Here the question is which of 9 crystals with the zinc-blende structure gives a minimum direct gap of 3.5 eV. A deviation of 0.2 eV is allowed. The minimum direct gap is calculated candidate by candidate, using HSEsol in VASP. Before these calculations, the structures were relaxed. The method for that step was PBEsol. The table below shows the known mean atomic mass of each candidate.

| candidate | mean atomic mass (u) |
|---|---|
| AlSb | 74.4 |
| BeS | 20.5 |
| CdTe | 120.0 |
| TiGe | 60.2 |
| GaP | 50.3 |
| MgO | 20.2 |
| ZnTe | 96.5 |
| PbSe | 143.1 |
| CdO | 64.2 |

Among crystals with the zinc-blende structure, a higher mean atomic mass mostly goes with a smaller minimum direct gap. Earlier results show this. We use it to pick the next candidate.

The first calculation is for BeS. It gives a minimum direct gap of 6.8 eV.

The result is above the target. A crystal with a higher mean atomic mass is needed. ZnTe has a mean atomic mass of 96.5 u, and it gives 2.1 eV.

The last two results define a straight line. That line meets the target at a mean atomic mass near 73.9 u. So AlSb is next, at 74.4 u. It yields 2.3 eV.

The value falls short. So the search moves to a lower mean atomic mass. Next is GaP, with 50.3 u. It yields 2.8 eV.

Consider where the search now stands. Judging by the results and the search rule, the wanted mean atomic mass lies between 20.5 u and 50.3 u. Every candidate still untried falls outside this interval. The best result so far is that of GaP. It reached 2.8 eV. The search therefore closes without a match.